In this part I wanted to find out which of 14 iodine-doped crystals has a substitution energy of 0.295 eV, within 0.040 eV. I calculated the substitution energy for one candidate at a time with PBEsol in VASP 6.6.1.

The table below lists the distance to the site's neighbours of each candidate, taken from earlier calculations.

```
candidate,crystal structure,defect,mean distance to neighbours (Å)
Se,P3_121,"I-doped, cell of 27 atoms",2.821
BiSbTe3,–,"I-doped, sheet, cell of 20 atoms",3.206
VTl3S4,I-43m,"I-doped, cell of 32 atoms",2.579
GaIn2Te3,P-3m1,"I-doped, cell of 24 atoms",3.218
Sb4Te3Se3,P-1,"I-doped, cell of 30 atoms",3.170
PdTeSe,P3m1,"I-doped, cell of 27 atoms",2.687
MgCdTe2,P-4m2,"I-doped, cell of 32 atoms",3.030
Cd5HgTe3S3,P3m1,"I-doped, cell of 36 atoms",3.021
Zn2TeSe,P2,"I-doped, cell of 24 atoms",2.948
Be3CdSe3S,R3m,"I-doped, cell of 32 atoms",2.653
CaBr2,Pnnm,"I-doped, cell of 24 atoms",3.061
Cd3TeSeS,P3m1,"I-doped, cell of 24 atoms",2.990
SbSeBr,Pnma,"I-doped, cell of 24 atoms",3.129
GeSb2Te4,R-3m,"I-doped, cell of 28 atoms",3.251
```

Earlier results for iodine-doped crystals show that those with a larger distance to the site's neighbours mostly have a lower substitution energy. I used this to guide my choice.

The search started with I-doped CaBr2, whose substitution energy turned out to be 0.645 eV. This was too high, so I chose a crystal with a larger distance to the site's neighbours next: I-doped Sb4Te3Se3, whose distance to the site's neighbours is 3.170 Å. It gave 0.050 eV. From a linear estimate based on the last two results, the target should lie near a distance to the site's neighbours of 3.125 Å. The closest remaining candidate was I-doped SbSeBr, at 3.129 Å, which gave 0.297 eV. This crystal is the one I was looking for, so the search ended there.